For Zr6CN3 (R3), the strain along [0001] under uniaxial stress is varied until the mean nearest-neighbour distance comes to 2.2564 Å within 0.0005 Å, with each run calculated by PET-OMAD-S in UPET. The available settings are 0, +0.75, +1.5 and +2.25 %, and runs at settings in between are not possible.

A first run at 0 % comes out at 2.2530 Å. The value so far is too low. Because stretching a crystal usually moves its atoms apart, the next run uses +0.75 %, which gives 2.2563 Å. Being within the tolerance, this result concludes the search.